The band gap of AlSb (zinc blende) depends on the pressure. Which pressure gives 1.948 eV, within 0.010 eV? GLLB-SC calculations in GPAW are used to find out. Geometries were not relaxed here. They were taken from a relaxation with PBEsol. Runs are available only at 0, 2, 4 and 6 GPa.

Starting at 6 GPa gives 1.776 eV.

Since the first value was too low and came from an end setting, the search can only move one way. It moves to 2 GPa, which gives 1.948 eV. This is within the tolerance. The search ends.